We ask at which biaxial strain in the (0001) plane the minimum direct gap of BP (P-6m2) reaches 0.73 eV within 0.01 eV, and answer this with rev-vdW-DF2 calculations in Quantum ESPRESSO. We compute this quantity only at -2, -1, 0, +1 and +2 %.

The search begins at 0 %, which yields 0.80 eV. This is too high, and a single run does not show which way to go, so we add a second run at +1 %, which gives 0.82 eV. The value departs further from the target, so the next run lies on the opposite side, at -1 %. It yields 0.77 eV. The straight line through the two most recent points crosses the target at roughly -2.6 %. Running at -2 %, as close as the settings allow, gives 0.73 eV. This run satisfies the tolerance and completes the search.